### The surface energy of SrCaGe (Pnma) versus the thickness of a film with (001) faces, and where it meets the target

Which thickness of a film with (001) faces brings the surface energy of SrCaGe (Pnma) to 0.598 J/m², give or take 0.005 J/m²? The calculations below, done with PBE in VASP, settle it. Keep in mind that calculations could only be done for 4.6, 9.2, 13.8 and 18.4 Å.

At 4.6 Å, the first calculation comes out at 0.457 J/m².

With the first run at the end of the range already too low, the search could only move one way. Running 9.2 Å gave 0.596 J/m². That matches 0.598 J/m² within tolerance, so the search is done.